Our task is to find, among 13 crystals that contain indium, a crystal with a band gap of 1.79 eV, within 0.07 eV. Each candidate is calculated in turn with PBE, using VASP 6.6.1. Each candidate's volume per atom is already available from earlier calculations, and the table below sets these values out.

```
candidate   structure  volume per atom (Å³)
YScInN3            Pm                13.150
Lu2Al3In3        Pmm2                21.523
AlGaIn4Sb6         Pm                34.282
In2CoSn          P3m1                22.317
AlInCdTe4         I-4                35.212
In4AsPO10          P1                13.555
Al2InN3          Immm                10.084
InAg3           P-6m2                19.524
AlIn3Sb4           Pm                34.846
AlInB2N4           Pm                10.483
GaIn3Br3        Pm-3m                31.385
LiInSe2         I-42d                27.055
ScAlGaInN4         Cm                10.692
```

Within crystals that contain indium, earlier results show that a smaller band gap is mostly found together with a larger volume per atom, and we let this guide the choice. For the first candidate, AlInCdTe4, the band gap comes to 1.24 eV. As the last result is too low, we pick LiInSe2, whose volume per atom of 27.055 Å³ is smaller, and find 1.57 eV. If we draw a straight line through the last two results, the target falls at a volume per atom of roughly 21.617 Å³. The closest remaining candidate is Lu2Al3In3, at 21.523 Å³, which yields 0.00 eV. The rule of thumb fails for Lu2Al3In3, whose result lies further from the target, and this reminds us that the volume per atom is not the only influence. We carry on with the search. To raise the result, a candidate with a smaller volume per atom is selected: Al2InN3 (10.084 Å³), giving 2.37 eV. The straight line through the two most recent results reaches the target at a volume per atom of about 12.883 Å³. Choosing the nearest remaining crystal, YScInN3 with 13.150 Å³, we find 1.22 eV. A linear estimate from the last two results places the target near a volume per atom of 11.630 Å³. Among those left, ScAlGaInN4 comes closest with 10.692 Å³, and the calculation gives 1.84 eV. With this result inside the tolerance, we have found the crystal we were looking for.